## The biaxial strain in the (110) plane at which HfNb2N3 (I4/mmm) reaches a target density

To find the biaxial strain in the (110) plane for which the density of HfNb2N3 (I4/mmm) is 9.924 g/cm³ (within 0.010 g/cm³), I ran a series of r2SCAN calculations in the unnamed plane-wave code. Only 0, +0.5, +1 and +1.5 % can be used as settings.

At 0 %, the first calculation yields 10.091 g/cm³. I found the value to be too high. As stretching a crystal usually lowers its density, the next setting to try was +1 %, and it gave 9.930 g/cm³. The value is within the tolerance, so the search was complete after two runs.